Among 12 films that contain aluminium, which one has a band gap of 6.234 eV, to within 0.100 eV? Each candidate is calculated in turn with PBEsol, using VASP. The table below lists the mean nearest-neighbour distance of every candidate, taken from earlier calculations.

```
candidate          crystal structure                     film  mean nearest-neighbour distance (Å)
ScAl2Ga3N6(10-10)               P31m                   14.5 Å                                1.895
NbAlO4(100)                     C2/m                   17.4 Å                                1.860
TaAlO4(001)                     P2/c                    7.3 Å                                1.864
Al2B2SbAs3(010)                   Cm                    9.3 Å                                2.193
CaLiAlF6(11-20)                 P312                    7.5 Å                                1.824
AlSb(110)                zinc blende                    4.4 Å                                2.621
AlCo2Si2(11-20)                P-3m1                    5.8 Å                                2.279
Zr3AlSi2(110)                      –  10 Å, Al at the surface                                2.702
AlCoAgRu(110)                      –   8 Å, Ru at the surface                                2.513
Ti2AlMo(110)                 Heusler                    4.4 Å                                2.573
ScAl2GaO6(10-10)               P-3m1                    5.4 Å                                1.854
ZrAlC2(110)                   P4/mmm                    6.8 Å                                2.165
```

For films that contain aluminium, previous calculations suggest that as the mean nearest-neighbour distance rises, the band gap tends to fall. We choose the next candidate on that basis.

The first candidate is AlCo2Si2(11-20), whose band gap comes out at 0.000 eV. This is too low, so the next candidate should have a smaller mean nearest-neighbour distance: CaLiAlF6(11-20), with 1.824 Å. It gives 6.264 eV. That is within the tolerance, so the search ends here after two runs.